## Which share of Hf replaced by Zr gives the wanted bulk modulus for HfN (rock salt)

Target: a bulk modulus of 255.04 GPa for HfN (rock salt), within 0.80 GPa. I vary the share of Hf replaced by Zr and calculate with PET-OMat-S, using UPET 0.3.1. Runs are possible at 0, 25, 50, 75 and 100 % only.

I begin with 100 % and get 238.78 GPa. Since the first run sat at an extreme setting and gave too low a value, only one direction is left to search. The next run used 75 %. It gave 243.44 GPa.

Closer, not there yet. I continue to 25 % and get 251.70 GPa. Drawing a straight line through the last two results, I expect the target at about 5 %. At 0 %, the nearest setting, the result is 254.54 GPa. That meets the target of 255.04 GPa, and I end the search.

The runs described above, in the order they were made:

```
share replaced (%)  bulk modulus (GPa)
100                             238.78
75                              243.44
25                              251.70
0                               254.54
```